For Sr2TiBr2N2 (I4/mmm) I wanted the pressure at which the change in volume per atom reaches -13.212 %, within 0.500 %. I searched for it with PBEsol calculations in VASP 6.6.1. The available settings are 5, 10, 15 and 20 GPa. No runs are possible between or beyond these values.

I started at 20 GPa, which gave -19.109 %.

Starting from the extreme setting gave a result below the target, so there was only one direction left to go. I moved to 15 GPa, and the result was -16.364 %.

Drawing a straight line through the last two results, I expected the target near 9.3 GPa. The closest setting I could use was 10 GPa, which gave -12.994 %.

Since this lies within the tolerance, no further runs were needed. The search took three runs in total.